Search over pressure for the wanted band gap of SrTiO3 (P4mm)

We want the pressure at which the band gap of SrTiO3 (P4mm) comes to 3.57 eV, give or take 0.01 eV, and we are finding it with G0W0@LDA in ABINIT. The crystal structures were relaxed beforehand with PBEsol. Runs are only possible at 0, 5, 10, 15 and 20 GPa.

At 10 GPa, the starting point, the result is 3.53 eV. Since the value is too low and one run can't show the direction, we checked 5 GPa as well, which gives 3.46 eV.

Following a straight line through the last two runs, the target should be near 12.9 GPa. At 15 GPa, the nearest setting available, we get 3.58 eV. With that inside the tolerance, we can stop. The search used three runs altogether.